## Finding a crystal with a given bulk modulus among crystals of three elements

It was to be found which of 10 crystals of three elements reaches a bulk modulus of 102.4 GPa, within 5.0 GPa. For this, the candidates were calculated one at a time with SevenNet-0, using SevenNet 0.13.0. The mean nearest-neighbour distance of each candidate is known from earlier calculations and is listed below.

| candidate | mean nearest-neighbour distance (Å) |
|---|---|
| Sc4InN5 (R3m) | 2.1188 |
| AlIn3O6 (R3) | 2.0207 |
| Hf3Ge3N8 (R3) | 1.9077 |
| Sc3InO6 (Pm) | 2.0769 |
| LiTaO3 (Cmcm) | 1.9218 |
| ZrNb2O6 (Immm) | 2.1736 |
| Zr2SnC (P6_3/mmc) | 2.5204 |
| CsCdBr3 (cubic perovskite) | 3.0410 |
| Zr6Ga2Pt (P-62m) | 2.8326 |
| Ca2Hg3Sn (R-3m) | 3.1837 |

Earlier results for crystals of three elements show that those with a larger mean nearest-neighbour distance mostly have a lower bulk modulus, and this was used to guide the choice of candidates.

A value of 141.3 GPa was obtained for Sc4InN5, the first candidate. To bring the result down, Zr2SnC was taken next, as its mean nearest-neighbour distance of 2.5204 Å is larger. It gave 124.2 GPa. From a straight line through the last two results, a mean nearest-neighbour distance of about 3.0324 Å would be needed. CsCdBr3, with 3.0410 Å, is the closest of those left and gave 25.9 GPa. Too low, so the search moved to a smaller mean nearest-neighbour distance, choosing Zr6Ga2Pt at 2.8326 Å. It gave 101.2 GPa. This agrees with the target of 102.4 GPa within the tolerance, and the search was concluded with this crystal. In total, four runs were made.